At which share of In replaced by Al does the band gap of In4Sb3As (P-43m) reach 0.220 eV, within 0.040 eV? Calculations with PBEsol in VASP answer this. Runs are possible only at the following settings: 0, 50, 75 and 100 %.

The search starts at 100 %, with a result of 0.732 eV.

The result of the first run, made at an end of the range, is too high. Only settings on one side are left, and 50 % comes next, giving 0.215 eV.

That is close enough to the target, so the search stops here.